# Finding the biaxial strain in the (001) plane that gives AlGaSe2 (I4/mcm) its wanted density

For AlGaSe2 (I4/mcm), we search for the biaxial strain in the (001) plane that brings the density to 4.33 g/cm³, within 0.01 g/cm³. Each run uses r2SCAN in VASP. The available runs use 0, +0.5, +1 and +1.5 %, and nothing lies in between.

The first run, at 0 %, gives 4.44 g/cm³. The current result is too high. Since stretching a crystal usually lowers its density, the next run moves to +1 %, which gives 4.37 g/cm³. The last two runs, joined by a straight line, point to about +1.57 %. At +1.5 %, the nearest available setting, we find 4.33 g/cm³. This meets the target of 4.33 g/cm³ within the tolerance, after three runs in total.